We search 12 crystals of space group P4/nmm for one with a maximum zone-centre phonon frequency without LO shift of 337.1 cm⁻¹ (to within 20.0 cm⁻¹), calculating candidates one by one with PBE in VASP.

For each candidate, the volume per atom is already known from earlier calculations:

```
candidate,volume per atom (Å³)
NaAuTe,25.860
PtSi,14.808
KMgSb,32.591
GaCuSi,16.295
ZnHgSb,26.675
NaAgTe,26.237
NbCrN,11.214
MoSiAs,15.577
NaCuTe,23.165
LaCuSO,17.073
ZrSiS,17.117
SrHCl,19.964
```

Since earlier results for crystals of space group P4/nmm mostly pair a larger volume per atom with a lower maximum zone-centre phonon frequency without LO shift, we choose candidates accordingly.

We start with NaCuTe, which gives 153.9 cm⁻¹. The result is below the target. Next is ZrSiS, with a smaller volume per atom of 17.117 Å³, giving 343.3 cm⁻¹. This crystal fits the search, and no further candidates need to be checked.